The question here is at which strain along [100] under uniaxial stress the mean nearest-neighbour distance of MoSi2C3 (Imm2) reaches 1.9194 Å, within 0.0007 Å. Calculations with PBE in SIESTA 5.4.2 are used to answer it. Calculations are available only at the following settings: -2.25, -1.5, -0.75 and 0 %.

A first calculation at −1.5 % yields 1.9181 Å. The value so far is too low. Since stretching a crystal usually moves its atoms apart, the next setting to try is 0 %, which gives 1.9252 Å. With the target enclosed by the results at −1.5 % and 0 %, we choose −0.75 % between them and obtain 1.9216 Å. Between −1.5 % and −0.75 % the result passes through 1.9194 Å, but no available setting lies close enough to it. The best we can offer is −1.5 %, which gives 1.9181 Å. If the results change linearly between the two settings, the target would be met at about −1.22 %.